## Search over biaxial strain in the (001) plane for a target strain normal to the plane of SrCa2F6 (I4/mmm)

A search was made for the biaxial strain in the (001) plane that brought the strain normal to the plane of SrCa2F6 (I4/mmm) to -1.1 %, within 0.1 %, using calculations with PET-MAD-S 1.6 in UPET. The calculations were restricted to -2, -1, +1 and +2 %, and no other settings were available.

The search began at -1 %, where the result was 0.7 %. The current value was too high, and because a crystal that is stretched in a plane usually gets thinner across it, the search turned to the side this implied. At +2 % the result was -1.2 %. This value satisfied the tolerance set for the target, and the search finished after two runs in total.